The density of CsCaF3 (cubic perovskite) was to be brought to 4.483 g/cm³, within 0.020 g/cm³, by choosing the pressure. Each run used WC in Quantum ESPRESSO 7.5. Runs were possible only at 0, 2, 4 and 6 GPa.

The search started at 0 GPa, which gave 4.207 g/cm³.

The last value came out too low. As pressure raises the density, the appropriate side was clear, and 4 GPa produced 4.488 g/cm³. The tolerance was met at this point, and the search for 4.483 g/cm³ was complete.